The target is a volume per atom of 9.316 Å³ ± 0.006 Å³ for Mg4Zn3O7 (R-3m). The required strain along [0001] under uniaxial stress is found from rigid-ion Morse runs in LAMMPS. Calculations are available only at 0, +0.75, +1.5 and +2.25 %.

A first calculation at +2.25 % yields 9.436 Å³. The current value is too high, and stretching a crystal usually gives it more volume. The search therefore moves to +0.75 %, with 9.357 Å³. The linear estimate is about -0.03 %. Its nearest available setting, 0 %, returns 9.320 Å³. The result lies within tolerance, so the search stops after three runs.